## Solution: tuning the volume per atom of SiGeO4 (C2) through the strain along [001] under uniaxial stress

I want the strain along [001] under uniaxial stress at which SiGeO4 (C2) has a volume per atom of 16.165 Å³, to within 0.008 Å³. To find it, I run PET-OMat-S calculations in UPET. Only the following settings can be computed: -1.5, -1, -0.5 and 0 %.

The first run, at 0 %, gives 16.275 Å³.
So far the value is too high. From physics, stretching a crystal usually gives it more volume. I therefore continue with -1 %, and the result is 16.164 Å³.
That is close enough to the target of 16.165 Å³, and I stop.